At which biaxial strain in the (110) plane does the strain normal to the plane of Cd2SO (P4/mmm) come to -0.874 %, within a tolerance of 0.090 %? This is established through calculations with r2SCAN using VASP. Only the settings -1, -0.5, +0.5 and +1 % are accessible to calculation.

The first run, at -1 %, gives 0.928 %. It is known that a crystal that is stretched in a plane usually gets thinner across it. As the value at this stage is too high, the search proceeds to +0.5 %, which gives -0.444 %.

A straight line through the last two runs reaches the target at about +0.97 %. The nearest available setting is +1 %, which gives -0.873 %. With this result the target of -0.874 % is met within the tolerance, and the search is complete.